The task is to find, among 13 films that contain calcium, one with a surface energy of 1.79 J/m² within 0.06 J/m². Candidates are calculated one after another using MACE-MPA-0+D3(BJ) in MACE 0.3.16.

Earlier calculations give the mean nearest-neighbour distance of each candidate, as listed in the table below.

| candidate | crystal structure | film | mean nearest-neighbour distance (Å) |
|---|---|---|---|
| Ca4Bi2O(100) | I4/mmm | 4.7 Å | 2.64 |
| CaCl2(010) | Pnnm | 19.2 Å | 2.71 |
| CaLi4N2(110) | I4_1/amd | 5.3 Å | 1.99 |
| CaTiO3(001) | Pnma | 8.0 Å | 1.97 |
| CaO(001) | rock salt | 14.2 Å | 2.37 |
| CaMgO4(001) | P2_1/c | 5.2 Å | 1.74 |
| CaMgO2(10-10) | R-3m | 4.6 Å | 2.06 |
| SrCaPCl(110) | P4/mmm | 9.1 Å | 2.87 |
| CaCdGeP2(11-20) | P6_3mc | 4.0 Å | 2.53 |
| SrCa3O4(010) | C2/m | 8.6 Å | 2.32 |
| SrCaTi2O6(100) | I-42m | 5.5 Å | 1.96 |
| Ca3MnO4(010) | C2/m | 5.0 Å | 2.20 |
| Ca2PtO4(100) | Pbam | 11.4 Å | 2.11 |

In earlier results for films that contain calcium, crystals with a larger mean nearest-neighbour distance have usually had a lower surface energy. The search makes use of this trend.

The first candidate is SrCaPCl(110), whose surface energy comes out at 0.52 J/m². The value lies below the target, and the next choice is therefore Ca2PtO4(100), with a smaller mean nearest-neighbour distance of 2.11 Å. Its result is 2.01 J/m². A straight line through the last two results puts the target at a mean nearest-neighbour distance of about 2.22 Å. Of the remaining candidates, Ca3MnO4(010) comes nearest (2.20 Å), and it gives 1.76 J/m². That matches the target of 1.79 J/m² within the tolerance, and the search is complete after three runs.